In this exercise, we search 12 films with (110) faces that contain tellurium for one with an electron affinity of 4.173 eV, to within 0.100 eV. Each candidate is calculated separately with HSE06 in VASP 6.6.1. The crystal structures had been relaxed with PBEsol before these calculations.

The following table shows the band gap for all candidates, known from earlier calculations.

```
candidate,crystal structure,film,band gap (eV)
SrZnTe2(110),–,"9 Å, Zn at the surface",0.75
AlCuTe2(110),I-42d,8.5 Å,1.60
InTe(110),C2/m,16.6 Å,0.54
BaTe(110),rock salt,4.9 Å,3.11
GaCuTe2(110),I-42d,8.5 Å,1.60
HgTe(110),zinc blende,11.5 Å,1.01
Mg5Zn5Te6S4(110),–,"11 Å, S at the surface",2.41
KNaLi2Te2(110),Pmma,9.3 Å,2.82
Pb4TeSe2S(110),P4mm,6.1 Å,1.62
SrTe(110),–,"9 Å, Sr at the surface",2.47
CdTe(110),zinc blende,9.3 Å,2.27
NbBiTe4(110),Imma,5.7 Å,0.41
```

For films with (110) faces that contain tellurium, a larger band gap mostly goes with a smaller electron affinity, according to earlier results. This helps us decide which candidate to try.

We start with Pb4TeSe2S(110). Its electron affinity is 3.014 eV. Since we are below the target, we move to a smaller band gap and try SrZnTe2(110), with a band gap of 0.75 eV. This gives 5.394 eV. A linear estimate gives a band gap of about 1.20 eV for the target. The nearest remaining candidate is HgTe(110) (1.01 eV), which gives 4.230 eV. That is close enough to the target of 4.173 eV, so the search ends with this crystal after three runs.